I wanted to find the biaxial strain in the (001) plane at which the mean nearest-neighbour distance of Si4Ge3Sn (Pm) reaches 2.4062 Å, within 0.0020 Å, using PBEsol calculations in VASP 6.6.1. I can only run calculations at the following settings: -2, -1, 0, +1 and +2 %.

The first run, at −1 %, gave 2.3858 Å. The last value was too low. Because stretching a crystal usually moves its atoms apart, I chose +1 % for the next run, and it gave 2.4052 Å. The result lies within the tolerance of the target, so no further runs are needed.